A prescribed mean nearest-neighbour distance for CdTe (P6_422) and the strain along [0001] under uniaxial stress required to reach it

The aim is to find the strain along [0001] under uniaxial stress that brings the mean nearest-neighbour distance of CdTe (P6_422) to 2.8417 Å, within 0.0007 Å. This is done by a sequence of calculations with PBEsol in Quantum ESPRESSO. The settings open to calculation are restricted to -2, -1, 0, +1 and +2 %.

The search is begun at -1 %, where 2.8380 Å is obtained. Because the current result is too low and stretching a crystal usually moves its atoms apart, the search proceeds to 0 %. The value found there is 2.8402 Å. From a straight line through the two most recent results, the target is expected at about +0.7 %. At +1 %, the closest setting available, 2.8436 Å is obtained. The target of 2.8417 Å lies between the results for the neighbouring settings 0 % and +1 %, but neither result falls within the tolerance. The closest is obtained at 0 %, with 2.8402 Å. A linear interpolation between the two results reaches the target at about +0.4 %.